**How to screen crystals of space group P3m1 for a target mean nearest-neighbour distance**

In this example, the question is which of 9 crystals of space group P3m1 has a mean nearest-neighbour distance of 2.61 Å, within 0.01 Å. We calculate the mean nearest-neighbour distance for one candidate at a time, using PBE+D3(BJ) in VASP.

As a starting point, the known mean atomic mass of every candidate is listed in the table below.

| candidate | mean atomic mass (u) |
|---|---|
| ScAuSeS | 88.24 |
| VMoSe2S2 | 61.49 |
| VSn3SeS7 | 59.21 |
| Hg2SnPbO5 | 89.68 |
| Ga2Tl2SeS3 | 90.42 |
| HgZnTe2 | 130.29 |
| Zr2W2Se5S3 | 86.76 |
| MgZn3Se2S2 | 55.31 |
| AlBN2 | 16.45 |

Earlier results for crystals of space group P3m1 show that those with a higher mean atomic mass mostly have a larger mean nearest-neighbour distance. We can use this to guide the choice. First on the list is ScAuSeS, which gives a mean nearest-neighbour distance of 2.48 Å. Because the result is too low, we choose Ga2Tl2SeS3, whose mean atomic mass of 90.42 u is higher. Its result is 2.51 Å. That falls short, so the next candidate is HgZnTe2, with a higher mean atomic mass of 130.29 u. Its result is 2.70 Å. So far the search has not found a match. From the results and the rule that guided the search, the crystal we want should have a mean atomic mass between 90.42 u and 130.29 u, yet none of the remaining candidates falls in that range. The closest result came from HgZnTe2, with 2.70 Å.